### Tuning the change in volume per atom of LaAl2 (cubic Laves) by varying the pressure

Using VASP 6.6.1 with r2SCAN, we search for the pressure at which the change in volume per atom of LaAl2 (cubic Laves) equals −3.849 % within 0.300 %. Calculations are possible at 1.5, 3, 4.5 and 6 GPa, but not at any setting in between.

At 6 GPa, the first calculation gives −7.101 %. At the extreme setting the value is too low. With no setting further out to try, the search has to continue on the opposite side, and 3 GPa is the next candidate. Its result is −3.861 %. That is within the tolerance, so the search finishes after two runs.